For Al4GaSb3P2 (R3m), the aim is a volume per atom of 24.83 Å³ within 0.04 Å³. The biaxial strain in the (10-10) plane is varied, and each setting is calculated with PET-MAD-S 1.6 in UPET 0.3.1. The calculations are restricted to the following settings: -2.25, -1.5, -0.75 and 0 %.

At 0 %, the starting point, the result is 25.57 Å³. With the value too high, the choice of the next setting follows from the fact that stretching a crystal usually gives it more volume. Accordingly, -1.5 % is tried next, and it yields 25.06 Å³. From a straight line through the latest two values, the target falls at roughly -2.18 %. Running the nearest setting, -2.25 %, gives 24.82 Å³. The search is therefore complete after three runs.